For CdTe (zinc blende), we look for the share of Cd replaced by Hg at which the density comes to 7.37 g/cm³ within 0.10 g/cm³. All runs use PET-OMAD-S and are done in UPET 0.3.1. Runs can be done at 0, 25, 50, 75 and 100 %, but not at any setting in between or beyond.

The search begins at 25 %, with a result of 6.33 g/cm³. We are below the target, and with only one run we cannot say which way to go. Trying 75 % gives 7.36 g/cm³. This lies within the tolerance, and we stop here after two runs.